Which biaxial strain in the (0001) plane brings CaPb2I6 (P3m1) to the target minimum direct gap?

At which biaxial strain in the (0001) plane does the minimum direct gap of CaPb2I6 (P3m1) come to 2.762 eV, within 0.006 eV? We answer this with r2SCAN+D3(BJ) calculations in VASP. The crystal structures used here had been relaxed beforehand with PBE+D3(BJ). We can only run the calculation at -0.75, 0, +0.75 and +1.5 %.

The starting point is -0.75 %, with a result of 2.775 eV.

A first run at the outermost setting gave a value that was too high. The only way to go from there is toward the other end, so we tried 0 % next and got 2.744 eV.

No available setting meets the target. The neighbouring settings -0.75 % and 0 % bracket 2.762 eV, yet both miss the tolerance. Of the two, -0.75 % comes closest at 2.775 eV, and linear interpolation puts the target at about -0.44 %.